Screening crystals of three elements by maximum zone-centre phonon frequency without LO shift

There are 13 candidates, all crystals of three elements. The goal is a maximum zone-centre phonon frequency without LO shift of 182 cm⁻¹, with a tolerance of 20 cm⁻¹. Calculations use PET-MAD-S 1.6 in UPET, one crystal at a time. Earlier calculations give the bulk modulus of each candidate:

```
candidate          bulk modulus (GPa)
Ti2MoN3 (P-3m1)                   270
ZnSnO3 (R-3)                      170
Ca2Ga3Pb3 (P-4m2)                  41
Si4SnC (Imm2)                     100
SrHfBr2 (P-3m1)                    36
Na3ICl2 (P-3m1)                    24
Al7As6P (R3m)                      70
NbWSi4 (F222)                     188
CuAg2Sn (Pmmn)                     90
AlIn4As5 (R3m)                     58
MgNbMo2 (P2/m)                    167
LaAl8Cu4 (I4/mmm)                  86
CuAg5Bi2 (Pm)                      72
```

Earlier results for crystals of three elements show a trend. Those with a higher bulk modulus mostly have a higher maximum zone-centre phonon frequency without LO shift. This guides the choice.

1. The opening candidate, Si4SnC, yields 593 cm⁻¹.
2. Too high. SrHfBr2, with a lower bulk modulus of 36 GPa, comes next. It yields 132 cm⁻¹.
3. Fitting a straight line to the last two points gives a bulk modulus of about 43 GPa. Ca2Ga3Pb3, at 41 GPa, is the nearest match left. It yields 185 cm⁻¹.

The result matches 182 cm⁻¹. This crystal is the answer.